### Finding the biaxial strain in the (100) plane that gives InNi6As (P4/mmm) a chosen volume per atom

The question here is at which biaxial strain in the (100) plane the volume per atom of InNi6As (P4/mmm) reaches 12.52 Å³, to within 0.02 Å³. We answer it with PBE calculations in VASP. We can run calculations at -1.2, 0, +1.2 and +2.4 % and at no other settings.

The search begins with a run at 0 %, giving 12.31 Å³.

As stretching a crystal usually gives it more volume, and the result so far is too low, +2.4 % is tried next. It yields 12.51 Å³. The result lies within the tolerance, which ends the search after two runs.